## Screening crystals that contain potassium by band gap

Using SIESTA at the PBEsol level, we looked for a crystal among 11 crystals that contain potassium whose band gap is 0.42 eV, within 0.10 eV, one calculation at a time. Before the calculations, the structures were relaxed using r2SCAN. The mean atomic mass is already known for each candidate:

| candidate | structure | mean atomic mass (u) |
|---|---|---|
| Cs3KTi2Ag4Te8 | Amm2 | 110.3 |
| CsKNb2O6 | P4/mmm | 45.4 |
| KNaNbBiO6 | F-43m | 46.0 |
| K2TaSbO6 | P4/mmm | 47.7 |
| K3MgCd2F9 | P-3m1 | 35.8 |
| K3SiCl7 | P4/mbm | 35.8 |
| KLiNb2O6 | R3m | 32.8 |
| K2SnBr6 | Fm-3m | 75.1 |
| CsK3Ti2Ag4Te8 | Amm2 | 99.9 |
| K2NbBiO6 | Fm-3m | 47.6 |
| K3Mg2CdF9 | P-3m1 | 30.0 |

Among earlier results for crystals that contain potassium, those with a higher mean atomic mass mostly have a smaller band gap, which guides the choice here. The search starts with K2NbBiO6, giving 0.27 eV. That is too low, so next is a crystal with a lower mean atomic mass: CsKNb2O6, at 45.4 u. It gives 1.31 eV. Too high. A higher mean atomic mass should help, so KNaNbBiO6 (46.0 u) comes next, giving 0.44 eV. So this is the one, and the search is complete after three runs.